## Target maximum zone-centre phonon frequency without LO shift for WO3 (ReO3 type): scan of strain along [110] under uniaxial stress

Which strain along [110] under uniaxial stress gives WO3 (ReO3 type) a maximum zone-centre phonon frequency without LO shift of 566.3 cm⁻¹ within 3.0 cm⁻¹? Runs with PBE in GPAW answer this. The available settings are limited to -3, -2, -1 and 0 %.

Starting at 0 %, the result is 549.2 cm⁻¹. −1 % is tried next, as the first run, made at the outermost setting, came out too low and left settings on one side only. Result: 566.2 cm⁻¹. The search is complete after two runs, as this result lies within tolerance.